# A target minimum optical phonon frequency among crystals of space group P3m1

The question is which of 12 crystals of space group P3m1 has a minimum optical phonon frequency of 94.9 cm⁻¹, within 3.0 cm⁻¹. We calculate the minimum optical phonon frequency with PET-MAD-S 1.6 in UPET 0.3.1, one candidate at a time. The table below lists the bulk modulus for every candidate, taken from earlier calculations.

```json
[
  {"candidate": "Si3Sn4Pb9", "bulk modulus (GPa)": 38.1},
  {"candidate": "LuMgCuAs2", "bulk modulus (GPa)": 66.3},
  {"candidate": "Ga5GePb2", "bulk modulus (GPa)": 49.4},
  {"candidate": "Ge2SnTe2Se", "bulk modulus (GPa)": 28.1},
  {"candidate": "CdHgTeS", "bulk modulus (GPa)": 46.2},
  {"candidate": "TaSi4C5", "bulk modulus (GPa)": 207.3},
  {"candidate": "Ti3Mo3C2N4", "bulk modulus (GPa)": 284.7},
  {"candidate": "Mg3Hg3Te4Se2", "bulk modulus (GPa)": 41.1},
  {"candidate": "Ge11Pb", "bulk modulus (GPa)": 55.3},
  {"candidate": "AlGaTlSb3", "bulk modulus (GPa)": 45.5},
  {"candidate": "Ca2AsCl", "bulk modulus (GPa)": 36.0},
  {"candidate": "Si2Ge3Sn", "bulk modulus (GPa)": 66.7}
]
```

We can lean on what is known for crystals of space group P3m1. There, those with a higher bulk modulus have mostly shown a higher minimum optical phonon frequency, and this guides the choice.

1. First we calculate LuMgCuAs2. The result is 65.3 cm⁻¹.
2. The result is below the target, so we pick a crystal with a higher bulk modulus, namely TaSi4C5 at 207.3 GPa, and get 95.4 cm⁻¹.

This result falls within the tolerance, which makes this crystal the one being looked for.